We have 15 crystals of space group R32 and want one whose minimum direct gap is 2.00 eV, give or take 0.10 eV. The minimum direct gap is calculated with VASP at the PBE level, one crystal at a time.

Earlier calculations provide the following values of the formation energy for the candidates.

| candidate | formation energy (eV/atom) |
|---|---|
| BaSc2ZrO6 | -3.18 |
| SrAl2SnO6 | -2.43 |
| Ti2SnPbO6 | -2.26 |
| GaInO3 | -1.65 |
| InFeO3 | -1.34 |
| YAlO3 | -3.11 |
| ScGa3B4O12 | -2.31 |
| LuScAl2O6 | -3.24 |
| Sc2TiPbO6 | -2.69 |
| Al7Te10 | -0.44 |
| LaIn2BO6 | -1.94 |
| SiPbO3 | -1.60 |
| ZrIn2PbO6 | -1.77 |
| In7Te10 | -0.32 |
| PbGeO3 | -1.18 |

We can use earlier results for crystals of space group R32 here: those with a higher formation energy mostly have a smaller minimum direct gap, so this guides the choice.

1. The search starts with GaInO3, for which we obtain 1.57 eV.
2. Since the value is too low, we look for a lower formation energy. LaIn2BO6 has -1.94 eV/atom, and its result is 1.22 eV.
3. Against the rule of thumb, LaIn2BO6 takes us further from the target. This shows that formation energy is not the only thing that matters, but we continue. We are below the target, so we go to SrAl2SnO6, whose formation energy is lower at -2.43 eV/atom. This gives 0.69 eV.
4. With SrAl2SnO6, we have moved away from the target despite the rule of thumb. The formation energy alone does not decide the result, and we carry on searching. Since the value is too low, we look for a lower formation energy. BaSc2ZrO6 has -3.18 eV/atom, and its result is 3.04 eV.
5. A straight line through the last two results puts the target at a formation energy of about -2.85 eV/atom. Of the crystals left, Sc2TiPbO6 comes nearest, with -2.69 eV/atom, and it gives 1.97 eV.

This is close enough, so this crystal is our answer after five runs.